Using PBEsol in the unnamed plane-wave code, runs at several settings of the biaxial strain in the (001) plane are made until the density of MnSiN2 (Pna2_1) lies within 0.01 g/cm³ of 4.26 g/cm³. Calculations are available only at 0, +1.2, +2.4 and +3.6 %.

A first calculation at 0 % gives 4.44 g/cm³. So far the value is too high. The next setting, +2.4 %, is chosen on the side indicated by the fact that stretching a crystal usually lowers its density, and it gives 4.32 g/cm³.

From a linear estimate through the last two points, the target lies at about +3.6 %. The run at the nearest available setting, +3.6 %, gives 4.26 g/cm³. The result lies within the tolerance, so the search stops here.

The complete sequence of runs described above is given in the following table.

| strain (%) | density (g/cm³) |
|---|---|
| 0 | 4.44 |
| 2.4 | 4.32 |
| 3.6 | 4.26 |